Finding the biaxial strain in the (001) plane that gives ZrHfO4 (Pc) the wanted density

Question: which biaxial strain in the (001) plane brings the density of ZrHfO4 (Pc) to 8.42 g/cm³, within 0.01 g/cm³? We use PBEsol calculations in the unnamed code to find out. You can run the calculation at -1, -0.5, 0, +0.5 and +1 %, but at no other setting.

The first run is at 0 %. It gives 8.31 g/cm³. The current value is too low. Because stretching a crystal usually lowers its density, the next setting is −0.5 %. This run gives 8.36 g/cm³. A linear estimate from the last two runs gives about −1.10 %. The nearest setting available is −1 %. There we get 8.42 g/cm³. This is within the tolerance, so the search ends.